### ZnCdSeS (P3m1): which strain along [0001] under uniaxial stress gave the volume per atom we were after

What we set out to find was the strain along [0001] under uniaxial stress that brought the volume per atom of ZnCdSeS (P3m1) to 22.750 Å³ within 0.020 Å³, using LDA calculations in VASP. Only the settings -3.6, -2.4, -1.2 and 0 % are admissible for the calculations.

The first run, at 0 %, gave 22.856 Å³.

Since stretching a crystal usually gives it more volume, and our value was too high, we went to -1.2 % next. It came out at 22.755 Å³.

That landed within the tolerance, which ended the search.